The task is to find the biaxial strain in the (001) plane that brings the strain normal to the plane of MgCl2 (rutile) to 0.9 %. A deviation of up to 0.2 % is accepted. We use SCAN in VASP. We can compute results at -2, -1, +1 and +2 %, and at no other setting.

First, a run at +2 %. It gives −1.5 %. A value that is too low calls for a change of setting. Since a crystal that is stretched in a plane usually gets thinner across it, the change went toward −1 %. This gave 0.8 %. The result lies within the tolerance. No further runs are needed.